## The search for a specified effective electron mass among crystals of four elements

We look among 13 crystals of four elements for one with an effective electron mass of 0.192 mₑ, within 0.030 mₑ. The candidates are calculated one after the other with LDA, using SIESTA. Before these calculations, the structures were relaxed with PBE. The table below lists the minimum direct gap of each candidate, taken from earlier calculations.

```
candidate    structure  minimum direct gap (eV)
K3Nb2SbO9       P4/mmm                      1.3
AlGa3InN5          R3m                      0.9
LiYZr2O6          Amm2                      3.8
Ba2SrTi3O9          Pm                      2.7
Al4Sb2AsP           P1                      0.6
NaLiTa2O6           R3                      3.2
Mg2Zn2TeSe3       P3m1                      0.6
Li6TaNbO16          C2                      2.0
BaCaCl2F2         R-3m                      3.0
Mg2Zn2CdO5         R3m                      0.6
ScAlInN3          Imm2                      1.8
Sr2ZrSnO6       P4/mmm                      2.5
YScAlN3           I4mm                      0.5
```

Within crystals of four elements, earlier calculations suggest that a larger minimum direct gap usually comes with a larger effective electron mass. That tendency guides which candidate is tried next.

We start with Li6TaNbO16. Its effective electron mass is 0.898 mₑ. As the result lies above the target, the next choice is YScAlN3, with a smaller minimum direct gap of 0.5 eV. It gives 0.196 mₑ. YScAlN3 meets the target with 0.196 mₑ, after two runs.